The task is to determine at which biaxial strain in the (111) plane the density of LuAu (CsCl type) comes to 14.99 g/cm³ within 0.02 g/cm³. Each run is an SCAN calculation in GPAW. The setting cannot be varied freely here, because results can be obtained at -3, -2, -1 and 0 % and at no other values.

Starting at 0 %, we find 14.83 g/cm³. At this stage the value is too low. It is known that stretching a crystal usually lowers its density, and so the setting −1 % should bring the value closer to the target. The run gives 14.99 g/cm³. This is within the tolerance of the target, so the search ends here.